Among 11 crystals of space group R-3, we seek one whose volume per atom is 8.34 Å³, to within 0.30 Å³. Runs in VASP 6.6.1 with PBEsol give the volume per atom candidate by candidate. For every candidate, the mean atomic mass is known in advance:

| candidate | mean atomic mass (u) |
|---|---|
| Sc2TeO6 | 34.83 |
| AgNbO3 | 49.75 |
| AlGaB2O6 | 21.43 |
| GaInO3 | 46.51 |
| NaNbO3 | 32.78 |
| Li2NbBiSe6 | 78.96 |
| Ba2TaSbO6 | 67.34 |
| WSe3O12 | 38.30 |
| KSbO3 | 41.77 |
| TaNbH2O6 | 37.19 |
| LaScB2O6 | 30.15 |

Among crystals of space group R-3, earlier results show that a higher mean atomic mass mostly goes with a larger volume per atom. This guides the choice.

The candidate LaScB2O6 goes first and gives 11.68 Å³. That is too high, so the next candidate has a lower mean atomic mass: AlGaB2O6, at 21.43 u. It gives 8.27 Å³. This is the crystal sought. The search takes two runs in all.